## Searching single layers for a chosen in-plane Young's modulus

In this example, the question is which of 12 single layers has an in-plane Young's modulus of 55.29 N/m, within 3.00 N/m. We calculate the in-plane Young's modulus for one candidate at a time, using r2SCAN in the unnamed plane-wave code.

From earlier calculations we already know the mean nearest-neighbour distance of each candidate. The table lists them.

| candidate | mean nearest-neighbour distance (Å) |
|---|---|
| ZrHfP2Cl2 | 2.57 |
| Al4Ga2Se3S3 | 2.37 |
| ZrSnP2Cl2 | 2.45 |
| InBiTe3 | 2.99 |
| SnTeS | 2.73 |
| NbSn3S8 | 2.53 |
| CdBr2 | 2.79 |
| SiSn3Se4S4 | 2.50 |
| TaSeS | 2.51 |
| HfTeS | 2.66 |
| VS2 | 2.36 |
| GaInTe2 | 2.65 |

For single layers, earlier results show a common pattern: when the mean nearest-neighbour distance is larger, the in-plane Young's modulus is mostly lower. Let's use that to pick candidates.

As a first try, CdBr2 gives 26.35 N/m. This is too low, so a crystal with a smaller mean nearest-neighbour distance is taken next: ZrHfP2Cl2, with 2.57 Å. It gives 59.50 N/m. From the last two results, a linear estimate points to a mean nearest-neighbour distance of roughly 2.60 Å. We try GaInTe2, whose mean nearest-neighbour distance of 2.65 Å is nearest, and obtain 52.47 N/m. This crystal matches the target, which ends the search after three runs.